Matching a required density within a set of crystals of space group P2_1/c

Aim: among 9 crystals of space group P2_1/c, find one with a density of 4.7 g/cm³ (tolerance 0.1 g/cm³). Each candidate is calculated in turn with SevenNet-0, using SevenNet 0.13.0.

The table gives the mean atomic mass of every candidate, already known before the search.

| candidate | mean atomic mass (u) |
|---|---|
| Al9Co2 | 33 |
| Al9Ir2 | 57 |
| TiO2 | 27 |
| Al9Rh2 | 41 |
| Mg3N2O8 | 18 |
| HfO2 | 70 |
| Mg3As2O8 | 27 |
| YScGa2O6 | 37 |
| AgP2 | 57 |

Past results for crystals of space group P2_1/c: where the mean atomic mass is higher, the density is mostly higher too. Choosing candidates on that basis.

First candidate: Mg3As2O8, density 3.2 g/cm³. Going to a higher mean atomic mass because the value is too low: YScGa2O6, mean atomic mass 37 u, result 5.1 g/cm³. From a linear estimate the target should lie at a mean atomic mass of about 35 u. The nearest candidate still untried is Al9Co2, at 33 u, which gives 3.6 g/cm³. Nothing found after three runs. The results and the guiding rule place the wanted mean atomic mass between 33 u and 37 u. No candidate left untried lies there. Nearest was YScGa2O6, with 5.1 g/cm³.